Calculations with MACE-MPA-0 in MACE were used to establish the biaxial strain in the (0001) plane at which ZnAl3GaCdO8 (R3m) attained a volume per atom of 10.541 Å³, with a tolerance of 0.020 Å³. The grid of settings comprised -1.5, -0.75, 0, +0.75 and +1.5 % only.

The first run, at −0.75 %, gave 10.442 Å³.

Because stretching a crystal usually gives it more volume, and the result up to that point was too low, 0 % was chosen next. It gave 10.549 Å³.

This was within the tolerance, and the search ended.